At which biaxial strain in the (100) plane does the strain normal to the plane of FeAsS (P2_1/c) come to -0.6 %, within 0.1 %? This is determined by calculations with PBEsol in GPAW. Calculations are restricted to the settings -2, -1, +1 and +2 %.

The initial calculation is made at +1 % and returns -0.3 %. The result so far is too high, and a crystal that is stretched in a plane usually gets thinner across it. On that basis the search continues with +2 %, which returns -0.6 %. The search ends here, since the result is close enough to the target. Total: two runs.